# Search over strain along [111] under uniaxial stress for a chosen band gap of GeC (zinc blende)

For GeC (zinc blende), the strain along [111] under uniaxial stress that gives a band gap of 1.663 eV, within 0.006 eV, is sought with PBE calculations in Quantum ESPRESSO. Runs can be made at 0, +1.2, +2.4 and +3.6 % and at no other settings.

The first run, at +2.4 %, gives 1.584 eV. One run cannot tell which way raises the value. A run at +1.2 % gives 1.626 eV.

On a straight line through the last two points, the target lies at about +0.1 %. A run at the nearest setting, 0 %, gives 1.659 eV. This is within tolerance. Result: 1.659 eV at 0 %, after three runs.